Which of these 13 crystals of space group I-4m2 that contain antimony has a longitudinal speed of sound of 4.69 km/s, within 0.06 km/s? We calculate the longitudinal speed of sound one candidate at a time with PET-OMat-S in UPET. The mean atomic mass is already known for every candidate and is listed below.

| candidate | mean atomic mass (u) |
|---|---|
| AlIn2Sb2P | 88.52 |
| B8Bi3SbAs4 | 70.93 |
| MnCoSb | 78.54 |
| Al3SbAs2 | 58.76 |
| GaIn2Sb2As | 102.97 |
| In2BSb2As | 93.15 |
| In3Sb2P | 103.16 |
| Ga2InSbP2 | 73.00 |
| AlGa2Sb2P | 73.49 |
| Al5Sb3As2 | 65.00 |
| Al2InSbP2 | 58.75 |
| Ga2InSbN2 | 67.34 |
| Ga2InSbAs2 | 87.64 |

Earlier results for crystals of space group I-4m2 that contain antimony show that those with a higher mean atomic mass mostly have a lower longitudinal speed of sound. We use this to guide the choice.

The first candidate is In3Sb2P, and it gives 3.73 km/s. Since we fell short, the next candidate is MnCoSb, whose mean atomic mass is lower at 78.54 u. It comes out at 4.72 km/s. So this is the crystal we were looking for, and the search ends after two runs.